This search covers 14 crystals that contain sulfur. The target is a minimum direct gap of 3.322 eV, within 0.090 eV, and each candidate gets its own PBE run in FLEUR. All crystal structures had been relaxed with PBEsol before these calculations.

We already have the mean atomic mass for each crystal, listed below.

```
candidate   structure  mean atomic mass (u)
CdZnS2            R3m                 60.48
Zn4PbS5           R3m                 62.90
CdPbS2           R-3m                 95.93
Zn2CdSeS2        P3m1                 64.38
Na2SnAs2S6        P-3                 46.08
FeS2             Pa-3                 39.99
Cd4Se3S            Cm                 89.83
Pb2SeS           P3m1                131.36
NaHS           P2_1/m                 18.69
SrS         rock salt                 59.84
LuAgS2       I4_1/amd                 86.74
MgZn3S4          P3m1                 43.59
Mg2SeS           P3m1                 39.91
Li3BiS3           R3c                 46.57
```

In crystals that contain sulfur, a smaller minimum direct gap mostly goes with a higher mean atomic mass, according to earlier results. This guides the search.

1. The search begins with Na2SnAs2S6. The result is 1.562 eV.
2. This is too low, so we pick a crystal with a lower mean atomic mass: NaHS, at 18.69 u. It gives 3.293 eV.

This is the crystal we wanted. We stop here.